The target was a maximum zone-centre phonon frequency without LO shift of 106.7 cm⁻¹, within 6.0 cm⁻¹, and the candidates were 14 elemental crystals. I calculated them one at a time with SevenNet-l3i5 in SevenNet. The table below lists the volume per atom of each candidate, taken from earlier calculations.

| candidate | volume per atom (Å³) |
|---|---|
| Bi (R-3m) | 36.9 |
| Zr (P6/mmm) | 22.9 |
| Nb (hcp) | 19.0 |
| Sb (R-3m) | 32.1 |
| Sn (diamond) | 36.8 |
| Cu (hcp) | 11.8 |
| C (diamond) | 5.7 |
| Ga (Cmce) | 20.4 |
| Al (hcp) | 16.5 |
| Au (hcp) | 18.2 |
| Ta (hcp) | 18.9 |
| Li (hcp) | 20.1 |
| Ag (hcp) | 18.1 |
| Co (hcp) | 10.8 |

For elemental crystals, a larger volume per atom had mostly gone with a lower maximum zone-centre phonon frequency without LO shift in earlier results. I chose candidates with that in mind.

The first candidate was Sb, and its maximum zone-centre phonon frequency without LO shift came out as 150.1 cm⁻¹. Too high, so I moved to a larger volume per atom and tried Sn, whose volume per atom is 36.8 Å³. The result was 152.9 cm⁻¹. The step to Sn led away from the target, against expectation, so the volume per atom did not tell the whole story. The search continued. Since the value was too high, I went for Bi, with a larger volume per atom of 36.9 Å³. It came out at 108.7 cm⁻¹. The result was within the tolerance, so the search among the crystals ended here after three runs.